Question: which of 15 crystals of space group C2/m that contain oxygen has a density of 4.16 g/cm³, within 0.20 g/cm³? Method: PBE in VASP, one candidate per run. The table below gives the known mean atomic mass of every candidate.

| candidate | mean atomic mass (u) |
|---|---|
| Zn2Al2GaInO8 | 35.5 |
| Ta2NbWO8 | 63.9 |
| MnCdO2 | 49.8 |
| Mg5HgO6 | 34.8 |
| HfSn3O8 | 55.2 |
| In4TeSeO4 | 73.0 |
| FeCuPt2O4 | 71.7 |
| InAg7O4 | 77.8 |
| Ni2PbAs2H2O10 | 37.4 |
| HfO2 | 70.2 |
| MnSnAs2O8 | 37.6 |
| GaBiO3 | 65.3 |
| Sr2SnPbO6 | 59.7 |
| CaMnO2 | 31.8 |
| Sr2ZrRuO6 | 46.4 |

For crystals of space group C2/m that contain oxygen, the mean atomic mass and the density mostly rise together. Earlier results show this. The choice of the next candidate follows it.

The first run is for Sr2SnPbO6. Its density is 6.78 g/cm³. This is too high. A crystal with a lower mean atomic mass is next: Mg5HgO6, with 34.8 u. It gives 5.44 g/cm³. Too high. CaMnO2 is chosen next for its lower mean atomic mass of 31.8 u. The result is 4.23 g/cm³. The search ends with this crystal, after three runs. Its result is within the tolerance.